The task is to find, among 11 crystals of space group P6_3/mmc, one with a formation energy of -2.53 eV/atom, give or take 0.06 eV/atom. Candidates are calculated one by one with PBE in the unnamed plane-wave code.

Earlier calculations already give the mean nearest-neighbour distance of each candidate, as the table below shows.

| candidate | mean nearest-neighbour distance (Å) |
|---|---|
| LiAlO2 | 1.8051 |
| Pr2Co2I | 2.8004 |
| Al3Pt2 | 2.5354 |
| Ti4AlN3 | 2.1855 |
| La2Sn | 3.3410 |
| CoAgO2 | 1.9801 |
| BaS | 3.1073 |
| KBa3Ru2O9 | 2.1427 |
| Ta3AlC2 | 2.3086 |
| Cd2Bi | 3.1074 |
| Hf2InC | 2.4951 |

Among crystals of space group P6_3/mmc, a larger mean nearest-neighbour distance has usually gone hand in hand with a higher formation energy. That pattern steers the search.

1. First up is Ti4AlN3: its formation energy comes out at -1.47 eV/atom.
2. The last result is too high. Going to a smaller mean nearest-neighbour distance means LiAlO2, with 1.8051 Å, and its result is -2.50 eV/atom.

This is the crystal being sought, so the search ends here.